At what biaxial strain in the (0001) plane does the strain normal to the plane of TiNbAlC (P-3m1) come to −0.499 %, within 0.090 %? I answered this with PBE calculations in CP2K 2026.2. Only a fixed set of settings was available for the calculations, namely -1.5, -0.75, +0.75 and +1.5 %, so the answer has to be one of these.

The first run, at −1.5 %, gives 0.865 %. It is known that a crystal that is stretched in a plane usually gets thinner across it. As the result up to this point was too high, this pointed towards +0.75 %, which gave −0.437 %. This lies close enough to the target of −0.499 %, and the search was therefore stopped after two runs.